We want the thickness of a film with (110) faces at which the electron affinity of NaCl (rock salt) comes to 2.044 eV, give or take 0.005 eV. Calculations with PBE+D3 in GPAW should tell us. Keep in mind that the calculations can only be done at 5.9, 7.9, 9.9 and 11.9 Å.

At 7.9 Å, the first result is 2.000 eV. Since the result is too low and a single run gives no direction, we add a run at 11.9 Å, which gives 1.939 eV. Since the result moved the wrong way, we go to the other side, at 5.9 Å, and get 2.045 eV. Good enough: it is inside the tolerance band around 2.044 eV, so no further runs are needed.

For reference, here are all the runs described above, in the order they were made:

```
thickness (Å)	electron affinity (eV)
7.9	2.000
11.9	1.939
5.9	2.045
```